This section searches for the pressure that gives Zn4CdTe5 (I-4m2) a mean nearest-neighbour distance of 2.66 Å, within 0.01 Å, using PET-OMat-S in UPET 0.3.1. Calculations are available only at the following settings: 0, 2, 4 and 6 GPa.

At 0 GPa, the first calculation gives 2.70 Å.

So far the result is too high, and pressure usually brings the atoms closer together. The search therefore moves to 4 GPa, on the side that corrects this, and obtains 2.63 Å.

A straight line through the last two runs reaches the target at about 2.3 GPa. The nearest setting available is 2 GPa, which gives 2.66 Å.

With that, the target is reached within the tolerance and the workflow stops.